The aim was a minimum direct gap of 3.417 eV for Al2Ga2SiO8 (C2/m), with a tolerance of 0.008 eV, reached by varying the strain along [100] under uniaxial stress. All runs were done in SIESTA 5.4.2 at the LDA level. Before these calculations, all structures had been relaxed with PBEsol. Runs were available for -0.8, 0, +0.8 and +1.6 %, and only for these.

The run at 0 % came first and yielded 3.365 eV.

The first value fell short of the target, and a second run at +1.6 % was needed to find the direction. It gave 3.265 eV.

A linear estimate from the last two runs put the target at about -0.83 %. The run was made at -0.8 %, the closest setting available, and gave 3.416 eV.

The search ended here, since the result was within the tolerance.